Here's the question. We have 14 crystals that contain magnesium. Which one has a shear modulus of 123.76 GPa, within 4.00 GPa? We calculate the shear modulus with PET-OMAD-S in UPET, one candidate at a time. Here is what earlier calculations give for the volume per atom of each candidate.

| candidate | structure | volume per atom (Å³) |
|---|---|---|
| Mg4GaSb | R-3m | 23.9 |
| Mg3ZnO4 | P4/mmm | 9.5 |
| MgSiO3 | R-3 | 8.8 |
| MgZn3Hg2Se6 | Cm | 25.0 |
| Mg4Se3S | Pm-3m | 19.5 |
| MgSnN2 | R3m | 14.1 |
| MgZnCd8Se10 | Pm | 27.4 |
| Mg7CdSi4 | P-43m | 21.0 |
| Mg2AlGaAu4 | P-3m1 | 17.7 |
| Mg2HgO3 | I4/mmm | 11.4 |
| Mg6AsP2Br3 | R32 | 24.7 |
| Mg2TeSe | Cm | 29.6 |
| MgZn2CdS4 | I-42m | 21.3 |
| MgCd2Te3 | P3m1 | 33.9 |

In crystals that contain magnesium, earlier results link the two the other way round. A larger volume per atom mostly means a lower shear modulus. We let that steer the choice.

We start with Mg2TeSe. Its shear modulus comes out at 12.13 GPa. The value is too low, so we move to a smaller volume per atom. We take MgSiO3 (8.8 Å³) and get 124.72 GPa. So this is the crystal we were looking for.